At what number of layers is the band gap of GaTe (R3m) equal to 0.87 eV, within 0.05 eV? We settle this with PBE+D3(BJ) calculations in GPAW 26.7.0. Only the settings 1, 2, 3 and 4 layers can actually be computed here.

Starting at 1 layer, we obtain 1.54 eV.

We started at the edge of the range and landed too high. From here the search can only go one way, so we try 3 layers. This gives 0.60 eV.

Since 1 layer and 3 layers bracket the target, the next run is at 2 layers, between them, and gives 0.89 eV.

This is within the tolerance, and no further runs are needed.